At which strain along [100] under uniaxial stress does the mean nearest-neighbour distance of Ge3C (P-4m2) reach 2.215 Å, within 0.001 Å? Calculations with GFN1-xTB in tblite answer this. Only the values -2, -1, 0, +1 and +2 % can be sampled in the calculations.

A first run at 0 % yields 2.230 Å. The last value was too high. It is known that stretching a crystal usually moves its atoms apart. This points to -1 % as the next setting. The run gave 2.223 Å. From a straight line through the last two points, the target lies at about -2.1 %. The run at -2 % gives 2.216 Å. This meets the target of 2.215 Å within the tolerance. The search ends.